Calculations with r2SCAN, run in GPAW, were set up to find the strain along [001] under uniaxial stress at which the volume per atom of GaB5As6 (Pmm2) reached 14.80 Å³, give or take 0.01 Å³. Only a fixed set of settings was available for the simulations: -3, -2, -1 and 0 %.

The first run, at 0 %, gave 15.04 Å³.

With the current value too high, the search drew on a basic fact: stretching a crystal usually gives it more volume. Following it, the next run was made at -1 % and gave 14.96 Å³.

The last two runs, joined by a straight line, pointed to roughly -3.0 %. At -3 %, the closest setting on offer, the result was 14.80 Å³.

That settled it. The result lay within the tolerance, and three runs had been enough.